The question was at which share of Zr replaced by Ti the maximum zone-centre vibration frequency of ZrRe2 (P6_3/mmc) reaches 281.51 cm⁻¹, within 1.00 cm⁻¹. We answered it with PBEsol calculations in the unnamed plane-wave code. Runs were only possible at 25, 50, 75 and 100 %.

We started at 75 %, which gave 272.60 cm⁻¹. The value fell short of the target. To find the direction, we added a run at 50 % and obtained 263.45 cm⁻¹. From a linear estimate through the last two runs, the target lay at about 99 %. We ran the nearest available setting, 100 %, and got 281.01 cm⁻¹. That result met the target of 281.51 cm⁻¹, and no further runs were made.

For reference, all runs are given below in the order in which they were performed.

```
share replaced (%),max. vibration at Γ (cm⁻¹)
75,272.60
50,263.45
100,281.01
```